Finding the pressure that gives GeBi3SbTe7 (P3m1) its target lattice parameter a

For GeBi3SbTe7 (P3m1), we are looking for the pressure that gives a lattice parameter a of 4.320 Å within 0.006 Å. Each run is a rev-vdW-DF2 calculation in VASP. We can carry out the calculations at 0, 1, 2 and 4 GPa, and at no other settings.

Starting from 0 GPa, we get 4.367 Å. So far the result is too high. Since pressure usually shortens the lattice parameters, we moved to 1 GPa next, and that gave 4.338 Å. A straight line through the last two runs reaches the target at about 1.6 GPa. The nearest setting we can use is 2 GPa, which gives 4.310 Å. We have run out of settings to try. 1 GPa and 2 GPa sit next to each other and their results straddle 4.320 Å, but neither is close enough. The better of the two is 2 GPa, giving 4.310 Å. A linear estimate places the target near 1.6 GPa.